Which of 13 crystals of space group I-42m has a lattice parameter a of 5.83 Å, within 0.05 Å? The lattice parameter a is calculated for one candidate at a time with PBE+D3 in CP2K. Each candidate's mean atomic mass, known in advance, is given below.

```
candidate   mean atomic mass (u)
SrSn2PbO6                  62.82
Au2HgSiTe4                141.63
Li2HgSiTe4                 94.12
GaAl3As4                   56.29
GaAl3N4                    25.84
Cu2ZnSnSe4                 78.38
AgIO4                      49.79
BaSn2PbO6                  67.79
CaSn2PbO6                  58.07
Al3GaSb4                   79.71
Cu2HgSiTe4                108.27
CdCu2SnS4                  60.81
Ag2HgSiTe4                119.35
```

For crystals of space group I-42m, earlier results indicate that the lattice parameter a mostly rises with the mean atomic mass: a higher mean atomic mass usually means a larger lattice parameter a. This informs the selection. Starting with Au2HgSiTe4, the result is 6.38 Å. To lower the result, Cu2HgSiTe4, with a lower mean atomic mass of 108.27 u, is calculated next: 6.17 Å. The last two results, joined by a straight line, point to a mean atomic mass near 54.26 u. Among those left, GaAl3As4 at 56.29 u is closest, and it gives 5.71 Å. A straight line through the last two results puts the target at a mean atomic mass of about 69.85 u. Of those left, BaSn2PbO6 comes nearest (67.79 u) and gives 5.86 Å. The search ends here, as this crystal fulfils the requirement.